Choice of pressure for a required volume per atom in HfZn2SnO6 (R3)

Task: find the pressure at which the volume per atom of HfZn2SnO6 (R3) reaches 11.131 Å³, within 0.040 Å³. Calculations use PBEsol in VASP 6.6.1. We can run at 0, 4, 8 and 16 GPa and at no other setting.

Run 1 at 0 GPa gives 11.379 Å³. The last result was too high. The next step follows because pressure lowers the volume per atom. It is 4 GPa, which gives 11.145 Å³. This falls within the tolerance, and the search is done.